### Looking among crystals that contain tellurium for one with a given density

Among 10 crystals that contain tellurium, I looked for one with a density of 6.24 g/cm³ (within 0.10 g/cm³), calculating the candidates one after another with PBEsol in VASP.

The table below gives the mean atomic mass of each candidate, which is already available.

<table>
<tr><th>candidate</th><th>structure</th><th>mean atomic mass (u)</th></tr>
<tr><td>GaTlTeSe</td><td>Cm</td><td>120.2</td></tr>
<tr><td>Pb10Te5SeS4</td><td>Cmmm</td><td>145.9</td></tr>
<tr><td>Cd4HgTe5</td><td>R3m</td><td>128.8</td></tr>
<tr><td>Sn7PbTe4Se2S2</td><td>P1</td><td>110.7</td></tr>
<tr><td>Mg2Cd2Te2SeS</td><td>Pmm2</td><td>80.0</td></tr>
<tr><td>Hg2PbTeSe2</td><td>Immm</td><td>149.0</td></tr>
<tr><td>Pb6Te5Se</td><td>P2/m</td><td>163.3</td></tr>
<tr><td>ZnCoTe2</td><td>R3m</td><td>94.9</td></tr>
<tr><td>CdHg2Te3</td><td>C2</td><td>149.4</td></tr>
<tr><td>ZnBeTeSe</td><td>Ima2</td><td>70.2</td></tr>
</table>

Among crystals that contain tellurium, earlier results indicate that a higher mean atomic mass usually goes with a higher density. That trend is used to guide the search. Starting with ZnBeTeSe, the calculation gives 5.25 g/cm³. The value falls short, so the next choice is ZnCoTe2, whose mean atomic mass of 94.9 u is higher. Its result is 6.30 g/cm³. Since this meets the target value 6.24 g/cm³, the search is finished.